We want to find the biaxial strain in the (100) plane at which the volume per atom of TaNbAsP (Imm2) reaches 16.14 Å³, within 0.02 Å³. To answer this, we run calculations with PBEsol in GPAW. We can only run the calculations at -2.4, -1.6, -0.8 and 0 %.

The first run, at 0 %, gives 16.29 Å³.

The current value is too high, and stretching a crystal usually gives it more volume. The next setting is therefore -0.8 %. It returns 16.15 Å³. The result falls within the tolerance, so no further run is needed.